The task is to find, among 9 films with (110) faces, one with a surface energy of 1.94 J/m² within 0.08 J/m². Candidates are calculated one after another using PBEsol in VASP 6.6.1. The table below lists the mean nearest-neighbour distance of every candidate, taken from earlier calculations.

```
candidate      crystal structure    film  mean nearest-neighbour distance (Å)
MnCo2Si(110)             Heusler   5.9 Å                                2.350
TiAlCoCu(110)               P4mm   9.9 Å                                2.437
CdAg(110)              CsCl type   9.4 Å                                2.880
ZrHf2CN2(110)               I4mm   6.8 Å                                2.211
AlGaAu(110)         half-Heusler   6.4 Å                                2.607
Ti2AlCu(110)                Pmmm   6.9 Å                                2.632
AlAgSe2(110)               I-42d   6.3 Å                                2.406
PbSe(110)              rock salt  10.8 Å                                2.941
NbC(110)               rock salt   6.3 Å                                2.114
```

In earlier results for films with (110) faces, crystals with a larger mean nearest-neighbour distance have usually had a lower surface energy. The search makes use of this trend. First, CdAg(110) is calculated, giving a surface energy of 0.86 J/m². This is too low, so the next candidate should have a smaller mean nearest-neighbour distance: AlGaAu(110), with 2.607 Å. It gives 1.11 J/m². The result is below the target, so we move to a crystal with a smaller mean nearest-neighbour distance. We choose MnCo2Si(110) (2.350 Å), which gives 2.48 J/m². The last two results, joined by a straight line, point to a mean nearest-neighbour distance near 2.451 Å. We therefore try TiAlCoCu(110) (2.437 Å), the nearest remaining candidate, and obtain 1.88 J/m². This is the crystal we were looking for, so the search stops here.